Which strain along [010] under uniaxial stress gives VPt (Pmma) the Fermi velocity I want

At which strain along [010] under uniaxial stress does the Fermi velocity of VPt (Pmma) reach 3.211 ×10⁵ m/s, within 0.006 ×10⁵ m/s? I answered this with r2SCAN calculations in the unnamed code. I have -1.6, -0.8, 0, +0.8 and +1.6 % to choose from when setting up runs, and nothing in between.

I began with 0 % and got 3.274 ×10⁵ m/s. Since the result is too high and I could not yet tell which way to move, I tried -0.8 %: 3.299 ×10⁵ m/s. A straight line through the last two runs reaches the target at about +2.02 %. The nearest setting available is +1.6 %, which gives 3.208 ×10⁵ m/s. That is close enough to 3.211 ×10⁵ m/s, so I ended the search here.